We are looking for a crystal among 9 crystals that contain niobium with a formation energy of -0.21 eV/atom, give or take 0.02 eV/atom. Each candidate is calculated in turn with PBE+D3(BJ) in the unnamed code. For each candidate, the volume per atom is already known from earlier calculations:

| candidate | structure | volume per atom (Å³) |
|---|---|---|
| TiNbW2Se4S4 | P-6m2 | 19.1 |
| NbIr2BiS8 | Pmn2_1 | 19.9 |
| Nb2W3Se5S5 | Cm | 19.1 |
| NbMoSe4 | Pmma | 20.3 |
| NbMo3Se8 | P-6m2 | 20.1 |
| Nb2Te3Se | P3m1 | 24.5 |
| NbGaTe4 | P2/m | 27.0 |
| Nb2TeS3 | Pmn2_1 | 20.6 |
| TaNbS4 | P-6m2 | 18.9 |

The choice is guided by a trend seen in earlier results for crystals that contain niobium: the ones with a larger volume per atom mostly have a higher formation energy.

We start with NbIr2BiS8, which gives -0.58 eV/atom.

To bring the value up, we choose a crystal with a larger volume per atom, namely Nb2TeS3 (20.6 Å³). The result is -0.99 eV/atom.

The result for Nb2TeS3 moved away from the target, against the rule of thumb, so the volume per atom is not all that counts here. We carry on with the search. Since that falls short, we go for a larger volume per atom. NbGaTe4, with a volume per atom of 27.0 Å³, gives -0.21 eV/atom.

This is close enough to the target of -0.21 eV/atom, so the search ends with this crystal after three runs.